**Search among crystals that contain rhodium for a target density of states near the Fermi level**

A density of states near the Fermi level of 0.72 states/eV per atom, within 0.03 states/eV per atom, is the target of this search among 8 crystals that contain rhodium. For each candidate, the density of states near the Fermi level is obtained from a separate WC calculation in SIESTA 5.4.2. The geometries are those obtained from an earlier relaxation with r2SCAN.

The following table gives the known mean atomic mass of every candidate.

| candidate | structure | mean atomic mass (u) |
|---|---|---|
| Zr2Rh | I4/mcm | 95.12 |
| Zr2AlRh4Sb | R-3m | 92.85 |
| V7Rh | Im-3m | 57.44 |
| Al3Ni2Rh | P-3m1 | 50.21 |
| Pt3Rh | Cu3Au type | 172.04 |
| BaRh2As2 | I4/mmm | 98.60 |
| VRh8 | I4/mmm | 97.14 |
| Ti3Rh2Mo | P4/mmm | 74.23 |

Earlier results for crystals that contain rhodium show that those with a higher mean atomic mass mostly have a higher density of states near the Fermi level. This is used to guide the choice of candidates.

The calculation of VRh8 is carried out first and gives 1.11 states/eV per atom. The last result exceeds the target. A candidate with a lower mean atomic mass is therefore calculated: Ti3Rh2Mo (74.23 u), which yields 0.69 states/eV per atom. Since 0.69 states/eV per atom, obtained for Ti3Rh2Mo, is within the accepted tolerance, Ti3Rh2Mo is taken as the result of the search.